# On the share of Br replaced by I required for a chosen density in CsPbBr3 (Pnma)

Using VASP at the r2SCAN level, we search for the share of Br replaced by I at which CsPbBr3 (Pnma) attains a density of 5.004 g/cm³, to within 0.006 g/cm³. The search is restricted to the discrete settings 0, 33.3, 50, 75 and 100 %.

An initial run at 50 % yields 5.035 g/cm³. The value is too high. Since one run alone does not show which way to proceed, a further run is made at 100 %, which yields 5.135 g/cm³. A linear estimate from the two latest runs gives approximately 34 %. Running at the nearest available setting, 33.3 %, yields 5.025 g/cm³. The direction of the last step was correct but its size too small. Continuing to 0 % gives 5.006 g/cm³. As this matches 5.004 g/cm³ within the tolerance, the procedure is complete after four runs.